Selection of crystals that contain nitrogen by formation energy

Which of 13 crystals that contain nitrogen has a formation energy of -0.967 eV/atom, within 0.040 eV/atom? The formation energy is calculated for one candidate at a time with r2SCAN in GPAW 26.7.0. Earlier calculations provide the volume per atom for every candidate, as shown below.

| candidate | structure | volume per atom (Å³) |
|---|---|---|
| Nb2WCN2 | Pm | 11.30 |
| TiTaNbN3 | Imm2 | 10.32 |
| Al3In3PN5 | P3m1 | 14.42 |
| HfAlCN | R3m | 10.78 |
| HfMoCN | P-6 | 11.91 |
| Na2IN | P-6m2 | 24.20 |
| Al2InAs2N | Imm2 | 19.68 |
| GaN | wurtzite | 11.68 |
| TaVN2 | Pmm2 | 9.76 |
| Si2N2O | Cmc2_1 | 11.95 |
| In6Sb2P3N | P3m1 | 26.76 |
| Zr6C5N | P-3m1 | 12.90 |
| Ta5NbN6 | P-62m | 11.36 |

Among crystals that contain nitrogen, a larger volume per atom has mostly gone with a higher formation energy in earlier results. The choice of candidates follows this rule.

The first calculation, of Nb2WCN2, yields -0.783 eV/atom. Too high, so the search turns to a smaller volume per atom, choosing TaVN2 (9.76 Å³), which gives -1.266 eV/atom. The last two results, joined by a straight line, point to a volume per atom near 10.71 Å³. Among those left, HfAlCN at 10.78 Å³ is closest, and it gives -0.981 eV/atom. It is thus the crystal sought, found after three runs.